Using VASP with PBE, we calculate the surface energy of 11 films that contain indium one at a time, until one reaches 1.376 J/m² within 0.020 J/m². Earlier calculations give the mean nearest-neighbour distance of each candidate, listed below.

```
candidate           crystal structure    film  mean nearest-neighbour distance (Å)
NaIn(110)                   CsCl type  13.4 Å                                 3.27
GaIn2N3(100)                   Cmc2_1  10.4 Å                                 2.03
ScInCu2O4(11-20)                P-3m1   6.6 Å                                 1.90
GaInPt(110)              half-Heusler   8.8 Å                                 2.62
AlInBi2(11-20)                   R-3m   6.4 Å                                 2.93
Ga2In3Sb4As(11-20)                R3m   9.0 Å                                 2.69
Al2InAs3(010)                    Imm2   6.2 Å                                 2.50
Al2InSb2As(11-20)                P3m1   4.4 Å                                 2.58
YIn3(111)                  Cu3Au type   8.1 Å                                 3.22
In3SbAsP(100)                    Imm2   6.6 Å                                 2.67
Ga2InP3(110)                   Cmc2_1   3.9 Å                                 2.35
```

For films that contain indium, earlier results mostly pair a larger mean nearest-neighbour distance with a lower surface energy. Candidates are picked with this in mind.

1. The first candidate is Al2InSb2As(11-20), with a surface energy of 0.355 J/m².
2. Below target, so we choose a smaller mean nearest-neighbour distance. GaIn2N3(100) (2.03 Å) gives 1.373 J/m².

With this result, the crystal that was looked for is found after two runs.